This entry records a search for the strain along [010] under uniaxial stress at which MgZnO2 (C2/m) has a mean nearest-neighbour distance of 2.096 Å, to within 0.001 Å. All runs use r2SCAN in the unnamed plane-wave code. It should be recorded that runs were possible at 0, +1, +2 and +3 % and at no other settings.

At 0 %, the result was 2.111 Å. Because the first run was made at the extreme setting and its result was too high, the search can proceed in one direction only. The run at +2 % followed and gave 2.096 Å. The result agrees with the target of 2.096 Å within the tolerance, so no further runs are needed. The search took two runs.